# A search among crystals of three elements for a target net spin moment per atom

The question considered here is which of 11 crystals of three elements reaches a net spin moment per atom of 0.78 μB to within 0.04 μB. Calculations in VASP with PBEsol+SOC address it, candidate by candidate. The calculations were performed on crystal structures that had first been relaxed with r2SCAN. The density of states near the Fermi level of each candidate is known from earlier calculations and is listed in the following table.

```json
[
  {"candidate": "La2NiO4 (I4/mmm)", "DOS within 0.2 eV of the Fermi level (states/eV per atom)": 0.2},
  {"candidate": "MnCo5Pt2 (I4/mmm)", "DOS within 0.2 eV of the Fermi level (states/eV per atom)": 1.2},
  {"candidate": "CoNiS2 (R-3m)", "DOS within 0.2 eV of the Fermi level (states/eV per atom)": 0.8},
  {"candidate": "TaAlCo2 (Heusler)", "DOS within 0.2 eV of the Fermi level (states/eV per atom)": 0.5},
  {"candidate": "CoPtH6 (R-3)", "DOS within 0.2 eV of the Fermi level (states/eV per atom)": 0.2},
  {"candidate": "Al2CoNi (Heusler)", "DOS within 0.2 eV of the Fermi level (states/eV per atom)": 0.7},
  {"candidate": "NbCo6Mo (P4/mmm)", "DOS within 0.2 eV of the Fermi level (states/eV per atom)": 1.1},
  {"candidate": "Co2ReGe (Heusler)", "DOS within 0.2 eV of the Fermi level (states/eV per atom)": 1.7},
  {"candidate": "Cr5AlSi4 (P4/mmm)", "DOS within 0.2 eV of the Fermi level (states/eV per atom)": 0.9},
  {"candidate": "MnRhSb (half-Heusler)", "DOS within 0.2 eV of the Fermi level (states/eV per atom)": 0.7},
  {"candidate": "BaCu3O4 (Cmmm)", "DOS within 0.2 eV of the Fermi level (states/eV per atom)": 0.3}
]
```

The choice of candidates draws on earlier results for crystals of three elements, which indicate that a higher density of states near the Fermi level mostly goes together with a larger net spin moment per atom.

For BaCu3O4, the first crystal considered, the net spin moment per atom comes out as 0.06 μB. Since the result falls short of the target, the next candidate is chosen with a higher density of states near the Fermi level. This is Cr5AlSi4, with a density of states near the Fermi level of 0.9 states/eV per atom, and its calculation yields 0.75 μB. As this value is within the tolerance of the target, the search is concluded, and this crystal is the one sought.